## Finding the right strain along [001] under uniaxial stress for a chosen density in ZnSiN2 (Pna2_1)

The aim is to find the strain along [001] under uniaxial stress that gives ZnSiN2 (Pna2_1) a density of 4.84 g/cm³, within 0.01 g/cm³. This is worked out with a series of calculations using PBE+D3 in SIESTA. Runs are possible at -3, -2, -1 and 0 %, and at no other settings.

The first run, at −1 %, gives 4.87 g/cm³. Physics gives a clear hint here, since stretching a crystal usually lowers its density. As the value so far is too high, the next step is 0 %, which yields 4.84 g/cm³. With this result inside the tolerance, the search is complete after two runs.